Screening crystals that contain nitrogen for a target density

Which of 9 crystals that contain nitrogen has a density of 7.59 g/cm³, within 0.10 g/cm³? The density is calculated with PBE in the unnamed plane-wave code, one candidate at a time. Below, each candidate is listed with its mean atomic mass, which is known beforehand.

| candidate | mean atomic mass (u) |
|---|---|
| Zr2Hf2NbVN6 (P3m1) | 64 |
| Zr3Ti2N5 (R-3m) | 44 |
| Hf3Ti3N8 (Imm2) | 57 |
| Sc3Ga2InN6 (C2/m) | 39 |
| MgGeN2 (Pna2_1) | 31 |
| YSc2In2N5 (Immm) | 48 |
| AlWN2 (Cm) | 60 |
| AlGa3In2N6 (C2/m) | 46 |
| Zr2CN (P4/mmm) | 52 |

For crystals that contain nitrogen, earlier results show that mean atomic mass and density mostly rise together: a higher mean atomic mass usually means a higher density. The choice follows from this.

The first candidate is AlWN2, with a density of 10.28 g/cm³.

Too high. A lower mean atomic mass should help, so the next candidate is Zr3Ti2N5, with a mean atomic mass of 44 u. It gives 6.56 g/cm³.

The linear estimate from the last two results is a mean atomic mass of about 48 u. Of the crystals left, YSc2In2N5, at 48 u, is nearest, and it gives 6.21 g/cm³.

Contrary to expectation, the result for YSc2In2N5 lies further from the target. The mean atomic mass is only a rough guide, and we continue. Since the value is too low, we choose Hf3Ti3N8, whose mean atomic mass is higher, at 57 u. Its result is 7.66 g/cm³.

No further crystals need to be checked, since this one is within the tolerance of the target.